### Dependence of the volume per atom of NbWMo5 (Fmm2) on the strain along [001] under uniaxial stress

The question here is which strain along [001] under uniaxial stress gives NbWMo5 (Fmm2) a volume per atom of 15.63 Å³, within 0.01 Å³. It is answered by a series of PET-OMAD-S calculations in UPET 0.3.1. Calculations are available only at the settings -1.6, -0.8, 0, +0.8 and +1.6 %.

The search begins at 0 %, where the result is 15.66 Å³.

At this stage the value was too high. It is known that stretching a crystal usually gives it more volume. The search therefore turned to -0.8 %, and the result was 15.63 Å³. The result falls within the tolerance, which ends the search after two runs.